The volume per atom of BeCdHgTe3 (P3m1) as a function of the strain along [1-100] under uniaxial stress

Our aim is a volume per atom of 32.19 Å³ for BeCdHgTe3 (P3m1), within 0.02 Å³, by choosing the strain along [1-100] under uniaxial stress. We find the right setting through MACE-MPA-0 calculations done with MACE. Calculations can be run only at the settings -1.5, -0.75, 0, +0.75 and +1.5 %.

At 0 %, the first calculation yields 32.03 Å³. The result is too low. Physics helps with the next choice here: stretching a crystal usually gives it more volume. Following this, we move to +0.75 %, which gives 32.12 Å³.

A linear estimate from the last two runs points to about +1.33 %. The nearest setting we can use is +1.5 %, and it gives 32.19 Å³. This is within the tolerance, so the search ends here.